Identification of a crystal with a specified effective hole mass among crystals that contain cadmium

A crystal with an effective hole mass of 0.468 mₑ, within a tolerance of 0.020 mₑ, is sought among 15 crystals that contain cadmium. Calculations are performed one crystal at a time, with PBEsol in Quantum ESPRESSO.

For each candidate, the band gap has been obtained in earlier calculations. These values are listed here.

```
candidate            band gap (eV)
CdPbSe2 (P-4m2)                0.7
Na4MgCdCl8 (P2/m)              4.0
MgCd2Te3 (Imm2)                1.2
MgCd2Te2Se (Cm)                1.0
Zn4CdSe3S2 (I-4m2)             1.2
ZnCd2Hg2S5 (Imm2)              0.4
Mg2Cd2TeSeS2 (Amm2)            1.0
MgZn2CdTe4 (Pm)                1.0
MgCdHgS3 (P3m1)                0.7
Cd6SeS5 (Cm)                   0.9
Zn4CdS5 (I-4m2)                1.7
ZnCd3Se4 (Pmm2)                0.6
Ga2CdS4 (I-4)                  2.2
Mg4CdS5 (I-4m2)                2.6
Mg2Zn3Cd3O8 (Pm)               0.5
```

In earlier results for crystals that contain cadmium, the band gap and the effective hole mass mostly rise together: a larger band gap goes with a larger effective hole mass. This trend is used in selecting the next candidate. Mg2Cd2TeSeS2 was calculated first and yielded 0.386 mₑ. To bring the value up, the next pick had a larger band gap. It was MgCd2Te3, whose band gap was 1.2 eV, and the result was 0.233 mₑ. The result for MgCd2Te3 moved away from the target, contrary to the rule of thumb, so the band gap is evidently not the only factor. The search continues. Being below the target, the result points to a larger band gap. For Zn4CdS5 (band gap 1.7 eV), the calculation gave 0.347 mₑ. A straight line through the last two results put the target at a band gap of about 2.2 eV. Of the remaining candidates, Ga2CdS4 came nearest (2.2 eV) and gave 0.463 mₑ. The result lies within the tolerance, and the crystal is taken as the one that was looked for.